# Y4Sb2Te3 (P-43m): determination of the pressure required for a specified density

We require the pressure that brings the density of Y4Sb2Te3 (P-43m) to 5.00 g/cm³ (tolerance 0.05 g/cm³). Runs were made with VASP 6.6.1 at the r2SCAN level. Only the settings 0, 2, 4 and 8 GPa are available for calculation.

At 0 GPa the result is 4.40 g/cm³.

It is known that pressure raises the density. As the present value is too low, the next run uses 2 GPa, which returns 4.74 g/cm³.

A straight line through the last two runs suggests 3.5 GPa. The nearest setting that can be used is 4 GPa, giving 4.98 g/cm³.

That lies within tolerance, and no further runs are needed.